Electron affinity of films that contain selenium and selection of a candidate

Among 11 films that contain selenium, a crystal with an electron affinity of 4.634 eV ± 0.050 eV is sought. Candidates are calculated one after another using the unnamed code at the PBEsol level.

The band gap of each candidate is known from earlier calculations and is listed below.

| candidate | crystal structure | film | band gap (eV) |
|---|---|---|---|
| Cd2SeS(110) | I-42d | 4.2 Å | 2.0 |
| HfCu2Se3(110) | C2/m | 3.7 Å | 1.0 |
| Zn4CdTe4Se(100) | Imm2 | 6.4 Å | 1.6 |
| SnSeS(110) | Imma | 13.3 Å | 0.4 |
| Pb5Te2Se2S(010) | R3m | 4.4 Å | 1.4 |
| CdSe(110) | rock salt | 4.0 Å | 0.9 |
| Cu4SeO(110) | P-43m | 6.6 Å | 0.6 |
| Cd5SeS4(11-20) | R3m | 6.2 Å | 1.7 |
| K2SeBr2O5(11-20) | – | 12 Å, Se at the surface | 2.3 |
| GaCdSbSe(11-20) | R3m | 15.1 Å | 0.8 |
| Ba2HfSe4(100) | I4/mmm | 10.2 Å | 1.1 |

In earlier results for films that contain selenium, the band gap and the electron affinity mostly move in opposite directions: a larger band gap goes with a smaller electron affinity. This trend is used in selecting the next candidate.

1. The search begins with HfCu2Se3(110), giving 4.407 eV.
2. To bring the value up, the next pick had a smaller band gap. It was GaCdSbSe(11-20), whose band gap was 0.8 eV, and the result was 4.137 eV.
3. The result for GaCdSbSe(11-20) moved away from the target, contrary to the rule of thumb, so the band gap is evidently not the only factor. The search continues. As the last result is too low, SnSeS(110), with a smaller band gap (0.4 eV), was calculated next and gave 5.396 eV.
4. Joining the last two results by a straight line, the target corresponds to a band gap of approximately 0.6 eV. The calculation for Cu4SeO(110), the nearest remaining candidate at 0.6 eV, gave 4.609 eV.

This is within the tolerance of the target, so this crystal is the one sought, and the search was ended after four runs.